Which of 8 crystals of space group P-3m1 has a density of states near the Fermi level of 1.018 states/eV per atom, within 0.030 states/eV per atom? To find out, we calculate the density of states near the Fermi level with PBE in Elk, one candidate at a time. Before these calculations, the structures had been relaxed with r2SCAN. What we already know is the mean atomic mass of each crystal:

```
candidate  mean atomic mass (u)
WMo3N4                    65.96
Ti4Nb2CN                  50.41
NbMoN2                    54.22
CaZn2Sb2                  82.87
Hf2Ti4CN                  71.81
Ti4Ta2CN                  72.42
Hf2MoN3                   82.49
Ti4V2CN                   39.92
```

The choice is guided by a pattern seen earlier in crystals of space group P-3m1. Those whose mean atomic mass is higher mostly have a lower density of states near the Fermi level.

We start with Hf2Ti4CN, which comes out at 0.806 states/eV per atom.

The result is below the target, so we turn to a crystal with a lower mean atomic mass, namely WMo3N4 (65.96 u), which gives 0.369 states/eV per atom.

Contrary to the rule of thumb, WMo3N4 takes us further from the target. The mean atomic mass is clearly not the whole story, but the search continues. Since the value falls short, we look for a lower mean atomic mass and choose Ti4Nb2CN, with 50.41 u. Its result is 0.997 states/eV per atom.

That matches the target of 1.018 states/eV per atom, so this crystal is the one the search was after.